## Searching crystals of space group R3m that contain selenium for a target formation energy

This search looks for a formation energy of -0.3187 eV/atom, within 0.0300 eV/atom, among 13 crystals of space group R3m that contain selenium. Each candidate is calculated in turn with PBEsol in Quantum ESPRESSO 7.5.

Earlier calculations give the volume per atom of each candidate, as listed below.

| candidate | volume per atom (Å³) |
|---|---|
| BeHg4Te4Se | 31.0 |
| NaSbSeO | 19.1 |
| AlCdSbSe | 28.4 |
| MgZn4Se5 | 23.0 |
| NiSe | 15.3 |
| NbAu3Te3Se | 29.1 |
| InCdSbSe | 31.4 |
| SnPb4TeSe4 | 28.8 |
| MgHg4Te4Se | 33.3 |
| SrMgTeSe | 27.6 |
| ZnHg6Te6Se | 33.0 |
| GaCdSbSe | 28.2 |
| GaTlSeS | 22.1 |

Earlier results for crystals of space group R3m that contain selenium show that a larger volume per atom mostly goes with a higher formation energy. This trend guides the choice of candidates.

BeHg4Te4Se is calculated first. The result is -0.1227 eV/atom. This exceeds the target. The next candidate has a smaller volume per atom. We choose GaCdSbSe, with 28.2 Å³, which yields -0.3331 eV/atom. The target, -0.3187 eV/atom, is thus met by this crystal. In total the search took two runs.